Here it is shown how the thickness of a film with (11-20) faces can be found at which the mean nearest-neighbour distance of HfTiN2 (P-6m2) equals 2.084 Å to within 0.004 Å. Each run is a calculation with PET-MAD-S 1.6 in UPET 0.3.1. For this question, the settings at which runs can be carried out are 4.5, 6, 7.5 and 9 Å, and no others.

First, the calculation is run at 4.5 Å, giving 2.009 Å.

The first run was made at an end of the range, and the value obtained was too low. Only the settings on one side therefore remain, so 6 Å is tried next. It gives 2.054 Å.

The last step went in the right direction but not far enough. The next run is therefore made further on, at 9 Å, and gives 2.095 Å.

Since the target falls between the values found at 6 Å and 9 Å, a setting between them is chosen next: 7.5 Å. This gives 2.082 Å.

The result is close enough to the target, 2.084 Å, and no further runs are needed. In total, four runs were made.

All runs described above are listed in the table below, in the order in which they were made.

| thickness (Å) | mean nearest-neighbour distance (Å) |
|---|---|
| 4.5 | 2.009 |
| 6 | 2.054 |
| 9 | 2.095 |
| 7.5 | 2.082 |